We next determine the share of Se replaced by S that gives Tl3AsSe3 (R3m) a mean nearest-neighbour distance of 2.733 Å, within 0.007 Å, through a series of r2SCAN calculations in VASP. Runs are available at 0, 33.3, 66.7 and 100 % and at no other settings.

Beginning at 33.3 %, we find 2.647 Å. This is too low, and a single run does not tell us which way to go, so we made a second run at 0 %. It gives 2.732 Å. That result lies within the tolerance, and no further runs were needed. The search took two runs in total.